This search covers 11 crystals of two elements and targets a longitudinal speed of sound of 2.7 km/s within 0.1 km/s. The longitudinal speed of sound is calculated for each candidate in turn, with PET-OMAD-S in UPET.

Earlier calculations provide the following volumes per atom for the candidates.

| candidate | structure | volume per atom (Å³) |
|---|---|---|
| NbAs | NiAs type | 17.3 |
| NbZn3 | Cu3Au type | 14.6 |
| TaNi3 | I4/mmm | 11.9 |
| InAu2 | I4/mmm | 18.7 |
| ZnNi | P4/mmm | 11.5 |
| LaIr2 | cubic Laves | 18.7 |
| SrBi3 | Cu3Au type | 30.9 |
| WMo3 | Fm-3m | 15.4 |
| SiSn | wurtzite | 26.9 |
| W2C | CdI2 type | 12.4 |
| LiI | rock salt | 25.7 |

Earlier results for crystals of two elements show that those with a larger volume per atom mostly have a lower longitudinal speed of sound, which guides our choice among them.

Our first calculation, for NbZn3, yields 5.3 km/s.

To bring the value down, the search moves to a larger volume per atom and takes SrBi3 (30.9 Å³), which gives 2.7 km/s.

This crystal fits the search, and no further candidates need to be checked.